Strain along [100] under uniaxial stress needed for a given volume per atom in Sn4Se3S5 (Cm)

Goal: find the strain along [100] under uniaxial stress at which the volume per atom of Sn4Se3S5 (Cm) reaches 25.240 Å³, within 0.020 Å³. Calculations with MACE-MPA-0 in MACE. Runs are possible only at -1.6, -0.8, 0, +0.8 and +1.6 %.

At 0 % the result is 25.335 Å³.
As stretching a crystal usually gives it more volume, a value that is too high calls for a step toward -1.6 %. That run gives 25.125 Å³.
A straight line through the last two runs reaches the target near -0.72 %. Nearest available setting -0.8 % gives 25.228 Å³.
That meets the target of 25.240 Å³ within tolerance. Search closed after three runs.